Here the question is which of 10 crystals of space group P4/mmm that contain iodine reaches a maximum zone-centre phonon frequency without LO shift of 403 cm⁻¹ within 10 cm⁻¹, answered by calculating one candidate at a time with MACE-MPA-0 in MACE 0.3.16.

Each candidate's mean atomic mass, known before the search, is shown below.

```
candidate,mean atomic mass (u)
SrLi4Se2I2,59
CsCaI2Cl,92
CsSrI2Cl,102
CsBaI2Cl,112
Li6Se2ICl,36
Cs2AgSbI6,126
NaYBiI,112
Cs2YAuI6,131
CsPbI2Cl,126
CaLi4Se2I2,53
```

The choice of candidates was guided by earlier results for crystals of space group P4/mmm that contain iodine, in which those with a higher mean atomic mass mostly show a lower maximum zone-centre phonon frequency without LO shift.

The search opens with Cs2YAuI6, whose maximum zone-centre phonon frequency without LO shift comes out at 166 cm⁻¹. Below target. Next is SrLi4Se2I2, chosen for its lower mean atomic mass (59 u), with the result 403 cm⁻¹. For SrLi4Se2I2, the value of 403 cm⁻¹ agrees with 403 cm⁻¹ within the tolerance.